**Screening crystals of space group Cm that contain arsenic for a target formation energy**

Among 14 crystals of space group Cm that contain arsenic, we look for a formation energy of -0.23 eV/atom, to within 0.01 eV/atom, running PET-OMat-S+D3(BJ) in UPET 0.3.1 for one candidate after another.

Known values of the mean nearest-neighbour distance, from earlier calculations, for each candidate:

<table>
<tr><th>candidate</th><th>mean nearest-neighbour distance (Å)</th></tr>
<tr><td>AlGa2AsP2</td><td>2.372</td></tr>
<tr><td>AlGa4As5</td><td>2.458</td></tr>
<tr><td>GaInAs2</td><td>2.505</td></tr>
<tr><td>Al6SbAs3P2</td><td>2.420</td></tr>
<tr><td>Al5Ga3As8</td><td>2.455</td></tr>
<tr><td>Al4In8SbAsP10</td><td>2.453</td></tr>
<tr><td>AlGa4AsP4</td><td>2.366</td></tr>
<tr><td>GaIn4Sb3As2</td><td>2.636</td></tr>
<tr><td>Al5Ga3Sb3As5</td><td>2.502</td></tr>
<tr><td>AlGa2As3</td><td>2.456</td></tr>
<tr><td>AlIn4AsP4</td><td>2.483</td></tr>
<tr><td>AlIn4Sb3As2</td><td>2.635</td></tr>
<tr><td>Al4GaSb4As</td><td>2.581</td></tr>
<tr><td>TaNb3As2P2</td><td>2.538</td></tr>
</table>

Among crystals of space group Cm that contain arsenic, earlier results show that a larger mean nearest-neighbour distance mostly goes with a higher formation energy, and the choice follows this. With AlGa4As5 as the starting point, the result is -0.31 eV/atom. Since the result falls short of the target, Al5Ga3Sb3As5 follows, with a larger mean nearest-neighbour distance of 2.502 Å, and yields -0.22 eV/atom. This crystal is the one sought, matching -0.23 eV/atom. The search ends after two runs.